# Selecting one of the films with (11-20) faces by its surface energy

The problem is to find which of 10 films with (11-20) faces has a surface energy of 0.377 J/m², within 0.090 J/m². The surface energy is calculated with PBE in the unnamed plane-wave code, for one candidate at a time. Earlier calculations provide the mean nearest-neighbour distance for every candidate. These values are collected below.

```
candidate          crystal structure   film  mean nearest-neighbour distance (Å)
Si3PbC4(11-20)                  P3m1  4.9 Å                               1.8271
AlBN2(11-20)                    P3m1  7.1 Å                               1.6302
GeC(11-20)                      R-3m  6.5 Å                               1.7199
HfTiCN(11-20)                    R3m  4.7 Å                               2.1042
PtTeSe(11-20)                   P3m1  7.8 Å                               2.5357
CaSiGe(11-20)                    R3m  9.8 Å                               2.6192
Ti2AlC(11-20)               P6_3/mmc  4.6 Å                               2.2180
BeCdTeSe(11-20)                 P3m1  8.3 Å                               2.3566
GeSn2Te2Se(11-20)               P3m1  4.3 Å                               2.7907
FeNi4Pt2(11-20)                 R-3m  5.3 Å                               2.4505
```

Earlier results for films with (11-20) faces show that those with a larger mean nearest-neighbour distance mostly have a lower surface energy. This guides the choice of the next candidate.

1. The search starts at HfTiCN(11-20), whose calculated surface energy is 3.203 J/m².
2. As the result is too high, we proceed to GeSn2Te2Se(11-20), whose mean nearest-neighbour distance of 2.7907 Å is larger. The calculation gives 0.151 J/m².
3. A straight line through the last two results puts the target at a mean nearest-neighbour distance of about 2.7399 Å. Of the remaining candidates, CaSiGe(11-20) comes nearest (2.6192 Å), and it gives 0.867 J/m².

The closest result of the search was 0.151 J/m², obtained for GeSn2Te2Se(11-20). It does not complete the exercise, however. The rule applied throughout, combined with the results so far, confines the wanted mean nearest-neighbour distance to the interval from 2.6192 Å to 2.7907 Å, and no untried candidate has a value there. After three runs, the search is ended without a crystal being found.